**How I picked one of the crystals that contain copper for its maximum zone-centre phonon frequency without LO shift**

To find which of 13 crystals that contain copper reaches a maximum zone-centre phonon frequency without LO shift of 608 cm⁻¹ (within 30 cm⁻¹), I ran PET-MAD-S 1.6 in UPET on one candidate after another.

These are the candidates and their mean atomic mass, which I already had.

```
candidate   structure  mean atomic mass (u)
V2CuHO6            R3                 26.24
AlCu2Ag         F-43m                 65.49
InCuAg2          Pmm2                 98.53
GaInCu2O4        P2/m                 46.95
In2CuAg5           Pm                104.07
Cu4Br3Cl        Pm-3m                 66.17
Na6LiCuS4        C2/m                 28.06
TaAl6Cu        P4/mmm                 50.80
Mg2Cu2AsP       P-6m2                 46.93
Li2CuTeS3I         Cm                 53.51
ScCuNF           P3m1                 35.38
AlCuMo2O8          P2                 34.20
SrCaCu2P2       P-3m1                 52.79
```

Earlier results for crystals that contain copper suggest that the maximum zone-centre phonon frequency without LO shift is mostly lower when the mean atomic mass is higher. That guided my choice.

I started with Mg2Cu2AsP, which gives 294 cm⁻¹.

To bring the value up, V2CuHO6 is chosen for its lower mean atomic mass (26.24 u). Result: 1253 cm⁻¹.

Fitting a straight line to the last two results, the target should be at a mean atomic mass of roughly 40.16 u. The closest remaining candidate is ScCuNF (35.38 u), which gives 618 cm⁻¹.

This is the one, and the search ends here.